### Target density for BaSrZr2S6 (P-6m2): search over pressure

For BaSrZr2S6 (P-6m2), the pressure giving a density of 4.233 g/cm³ within 0.008 g/cm³ is located by calculations with PBEsol in VASP 6.6.1. Calculations are available only at the following settings: 0, 0.5, 1 and 2 GPa.

The search starts at 0 GPa, with a result of 4.152 g/cm³. It is known that pressure raises the density. As the value was too low, the search moved to 1 GPa, and the result was 4.237 g/cm³. The deviation from the target is within the tolerance. The search therefore ends.